Among 10 crystals of space group P1, a crystal with a band gap of 0.73 eV, to within 0.10 eV, was sought. Candidates were calculated one after another with r2SCAN+D3(BJ), using GPAW. The following table gives the mean atomic mass of each candidate, which was known before the search began.

```
candidate   mean atomic mass (u)
GaIn2Se3                   89.38
TeH2O3                     29.60
Na6B2Se5S                  41.89
HfW2MoSe8                 106.16
GeSnSe2S2                  68.90
P8Se11S                    57.43
H2SeO3                     21.50
ZrSn3Se3S5                 70.38
ZrHfS4                     66.33
In4SeS3                    79.30
```

For crystals of space group P1, previous results indicated that the mean atomic mass and the band gap mostly moved in opposite directions, those with a higher mean atomic mass having a smaller band gap. This informed the selection. Na6B2Se5S was calculated first, and its band gap was found to be 2.45 eV. To lower the result, a candidate with a higher mean atomic mass was selected, namely ZrSn3Se3S5 (70.38 u). It gave 0.76 eV. This crystal matched the target of 0.73 eV, and the search ended after two runs.